# Determination of the biaxial strain in the (0001) plane at which Mg5Zn3O8 (R3m) attains a specified volume per atom

For Mg5Zn3O8 (R3m), runs with SevenNet-0 in SevenNet were used to locate the biaxial strain in the (0001) plane that gives a volume per atom of 9.984 Å³ ± 0.010 Å³. Calculations are available only at the following settings: -1, -0.5, 0, +0.5 and +1 %.

The run at 0 %, the first of the series, gives 9.905 Å³. As stretching a crystal usually gives it more volume, and the value obtained so far was too low, the search continued with +0.5 %. The result was 9.978 Å³. The search therefore ends, having required two runs in total.